## Screening crystals of space group P6_3/mmc by Young's modulus

This entry searches 10 crystals of space group P6_3/mmc for one whose Young's modulus is 171.37 GPa to within 10.00 GPa. Candidates are calculated one after another with MACE-MPA-0, using MACE 0.3.16. For each candidate the mean nearest-neighbour distance is already known from earlier calculations, and these values are collected in the following table.

```json
[
  {"candidate": "Na2AgSn", "mean nearest-neighbour distance (Å)": 3.0525},
  {"candidate": "Ru3Ge", "mean nearest-neighbour distance (Å)": 2.6712},
  {"candidate": "CaTe", "mean nearest-neighbour distance (Å)": 3.1264},
  {"candidate": "AlW4C3", "mean nearest-neighbour distance (Å)": 2.2118},
  {"candidate": "Ti4Al3C6", "mean nearest-neighbour distance (Å)": 2.0705},
  {"candidate": "Hf2AlC", "mean nearest-neighbour distance (Å)": 2.4470},
  {"candidate": "LaZnPd2", "mean nearest-neighbour distance (Å)": 2.7815},
  {"candidate": "YAlOs3Si", "mean nearest-neighbour distance (Å)": 2.6063},
  {"candidate": "LaLuO3", "mean nearest-neighbour distance (Å)": 2.2340},
  {"candidate": "HfC", "mean nearest-neighbour distance (Å)": 2.1865}
]
```

Earlier results for crystals of space group P6_3/mmc point to a tendency for the Young's modulus to be lower when the mean nearest-neighbour distance is larger, and the search makes use of this.

First to be calculated is CaTe, which comes out at 19.98 GPa. That is too low, so a crystal with a smaller mean nearest-neighbour distance is chosen next: YAlOs3Si, whose mean nearest-neighbour distance is 2.6063 Å. It gives 179.21 GPa. The result lies within the allowed deviation from the target, and this crystal ends the search.